**Screening of crystals of space group I-4m2 for a target bulk modulus**

It is to be found which of 13 crystals of space group I-4m2 reaches a bulk modulus of 58.1 GPa to within 6.0 GPa. For this, MACE-MPA-0 calculations in MACE are run on one candidate at a time. Values of formation energy from earlier calculations are given below for each candidate.

```
candidate  formation energy (eV/atom)
In3As2P                        −0.241
CaZn2O3                        −1.978
CeGd2O3                        −2.810
HfGeO4                         −2.663
ZrGeO4                         −2.544
AlGa2Sb3                       −0.165
Mg2MnS3                        −1.142
SrTiNiAs2                      −0.879
AlGa2As3                       −0.398
TiSiO4                         −2.928
TiNbCN                         −1.100
SiGeO4                         −2.204
AlGa2Bi3                        0.028
```

In choosing candidates, use is made of earlier results for crystals of space group I-4m2, in which a lower bulk modulus was mostly found where the formation energy was higher.

1. A first calculation was made for AlGa2As3, giving 70.8 GPa.
2. That is too high, so the next candidate should have a higher formation energy: AlGa2Sb3, with a formation energy of −0.165 eV/atom. It gives 50.5 GPa.
3. The linear estimate based on the last two results is a formation energy of about −0.252 eV/atom. Since In3As2P, with −0.241 eV/atom, comes nearest among the remaining candidates, it was chosen, and 58.0 GPa was found.

This is the crystal that was looked for, and no further candidates are examined. In total, three runs were required.